## Screening of crystals that contain tin for a given maximum zone-centre phonon frequency without LO shift

Among 10 crystals that contain tin, one with a maximum zone-centre phonon frequency without LO shift of 573.5 cm⁻¹ (tolerance 20.0 cm⁻¹) is sought. Candidates are calculated one by one using SevenNet-l3i5 in SevenNet 0.13.0.

The volume per atom of each candidate is known from earlier calculations and is listed below.

| candidate | volume per atom (Å³) |
|---|---|
| Sn9C (I-4) | 31.17 |
| GeSn2C (R3m) | 20.47 |
| CaSnBi2O6 (R-3) | 15.58 |
| NiPt2Sn (P4/mmm) | 15.67 |
| HfAl2Cu2SnO8 (Imm2) | 11.38 |
| CaZr2SnSe6 (P4/mmm) | 28.96 |
| Sn2Pb2N3F3 (Pmmm) | 15.12 |
| Sr2CaSn3O9 (P4/mmm) | 13.75 |
| TiSnPb2O6 (R3m) | 13.53 |
| Ba3ZrSnPbO9 (Amm2) | 15.52 |

In earlier results for crystals that contain tin, volumes per atom and maximum zone-centre phonon frequencies without LO shift mostly moved in opposite directions: a larger volume per atom, a lower maximum zone-centre phonon frequency without LO shift. This trend guides the selection here. Starting with Sn9C, the calculated maximum zone-centre phonon frequency without LO shift is 356.1 cm⁻¹. Since the result is below target, GeSn2C is chosen for its smaller volume per atom of 20.47 Å³. It gives 571.4 cm⁻¹. The value agrees with 573.5 cm⁻¹ within tolerance, which identifies this crystal as the one being searched for.